**Matching a wanted band gap within a set of crystals that contain fluorine**

Using FLEUR MaX-R8.1 with WC, we calculate the band gap of 17 crystals that contain fluorine one at a time, until one reaches 9.168 eV within 0.200 eV. Before these calculations, the structures were relaxed with a different method, PBEsol. We already know the mean atomic mass of each crystal, and the table gives these values.

| candidate | mean atomic mass (u) |
|---|---|
| PbBrF (P4/nmm) | 102.03 |
| CsNaF2 (R-3m) | 48.47 |
| Cs2BrF (P4/mmm) | 91.18 |
| Na2BrF (P4/mmm) | 36.22 |
| PbF2 (Pnma) | 81.73 |
| NaZn2TlF6 (Pmm2) | 47.21 |
| BeF2 (P3_121) | 15.67 |
| CsKF2 (P4/mmm) | 52.50 |
| LiF (rock salt) | 12.97 |
| Rb4IF3 (Pm-3m) | 65.72 |
| K2NaAlF6 (Fm-3m) | 24.22 |
| Rb2NaInF6 (Fm-3m) | 42.27 |
| Cs2ClF (P4/mmm) | 80.07 |
| RbCdF3 (cubic perovskite) | 50.97 |
| Cs4ClF3 (Pm-3m) | 78.01 |
| NaAgF3 (cubic perovskite) | 37.57 |
| Ba3Y2O5F2 (I4/mmm) | 58.98 |

To choose among the candidates, we use a trend seen in earlier results for crystals that contain fluorine: those with a higher mean atomic mass mostly show a smaller band gap.

For BeF2, the first crystal we calculate, the band gap is 8.511 eV. This is too low, so we turn to a crystal with a lower mean atomic mass: LiF, whose mean atomic mass is 12.97 u. It gives 9.064 eV. Since this falls within the tolerance, this crystal is the answer, found after two runs.